## Finding the biaxial strain in the plane normal to [001] that gives ZnSiP2 (chalcopyrite) the wanted minimum direct gap

What we want is the biaxial strain in the plane normal to [001] at which ZnSiP2 (chalcopyrite) has a minimum direct gap of 1.52 eV, give or take 0.01 eV. To find it, we run PBE calculations in the unnamed code. The runs available to us cover -3, -2.25, -1.5, -0.75 and 0 %, and nothing in between.

Our first run is at 0 %, and it returns 1.36 eV. Look at where we started: an end of the range, and the value was already too low. Only one direction is left, so we go to −0.75 %, which gives 1.44 eV. A straight line through the last two runs hits the target at about −1.50 %. The nearest available setting is −1.5 %, and there we get 1.52 eV. That is within the tolerance, so we stop.